Which of the films with (11-20) faces has the electron affinity we are after

Among 8 films with (11-20) faces, I looked for one with an electron affinity of 3.50 eV, within 0.02 eV, calculating one at a time with PBE in GPAW 26.7.0 with local orbitals.

For each candidate, the band gap is known from previous calculations:

```
candidate          crystal structure                   film  band gap (eV)
Al2SbP(11-20)                    R3m                  8.3 Å            1.0
TaSiC2(11-20)                    R3m                  6.4 Å            0.2
SnPb2SeS2(11-20)                P3m1                  4.3 Å            1.4
In6BiSb3P2(11-20)                  –  7 Å, P at the surface            0.4
Cd3Te2Se(11-20)                 P3m1                  6.9 Å            1.5
InP(11-20)                  wurtzite                 14.7 Å            1.1
MgPbTeSe(11-20)                  R3m                  8.5 Å            1.6
Ge3Sn(11-20)                     R3m        6.4 Å, H-capped            1.0
```

Earlier results for films with (11-20) faces show that those with a larger band gap mostly have a smaller electron affinity, so I used that to guide the choice.

InP(11-20) came first and gave 4.08 eV. To bring the value down, I chose Cd3Te2Se(11-20), with a larger band gap of 1.5 eV, and it gave 3.90 eV. Since the result was too high, I moved to a crystal with a larger band gap, MgPbTeSe(11-20) (1.6 eV), and got 3.51 eV. That matches the target of 3.50 eV, so the search among the crystals ended here after three runs.